Here the question is which of 11 crystals of three elements has a maximum zone-centre phonon frequency without LO shift of 221.7 cm⁻¹, within 20.0 cm⁻¹. To answer it, I calculate the maximum zone-centre phonon frequency without LO shift with PET-OMAD-S in UPET 0.3.1, one crystal at a time.

The mean atomic mass of each candidate is already known and is listed below.

| candidate | structure | mean atomic mass (u) |
|---|---|---|
| TaNb2Ru3 | P4/mmm | 111.66 |
| MgSn2Br6 | P-31m | 82.35 |
| Li2PdSb | F-43m | 60.52 |
| TiNb2Ru3 | P4/mmm | 89.48 |
| ZrTiH2 | Pmmm | 35.28 |
| Al2CuAg | P2/m | 56.34 |
| YSc7N8 | Cmmm | 32.23 |
| Al6P5N | P31m | 27.56 |
| Y2Sc3N5 | I4/mmm | 38.27 |
| ZrNi2Sn | Heusler | 81.83 |
| TaNbC2 | C2/m | 74.47 |

Earlier results for crystals of three elements show that those with a higher mean atomic mass mostly have a lower maximum zone-centre phonon frequency without LO shift. I use this to guide my choice. The first candidate is TaNbC2. Its maximum zone-centre phonon frequency without LO shift comes out as 688.0 cm⁻¹. To bring the value down, I go to a crystal with a higher mean atomic mass: TiNb2Ru3 (89.48 u). It gives 290.0 cm⁻¹. Since the value is too high, I choose a crystal with a higher mean atomic mass, namely TaNb2Ru3 at 111.66 u. Its result is 220.3 cm⁻¹. That matches the target of 221.7 cm⁻¹, and I stop after three runs.